Finding the biaxial strain in the (0001) plane that gives GaBP2 (R3m) a chosen mean nearest-neighbour distance

At which biaxial strain in the (0001) plane does the mean nearest-neighbour distance of GaBP2 (R3m) reach 2.075 Å? We allow a tolerance of 0.001 Å and find the answer with r2SCAN calculations in GPAW. To answer this, we work with a short list of settings: -2, -1, 0, +1 and +2 %. No other settings can be used for the runs.

As a starting point we choose 0 %, and the calculation gives 2.082 Å. At this point the result is too high. Here a basic fact helps us: stretching a crystal usually moves its atoms apart. Following it, we choose -2 % for the next run and obtain 2.067 Å. If we draw a straight line through the last two results, it meets the target at roughly -0.9 %. We take the closest available setting, -1 %, and get 2.075 Å. Because this is within the tolerance, the search is finished after three runs.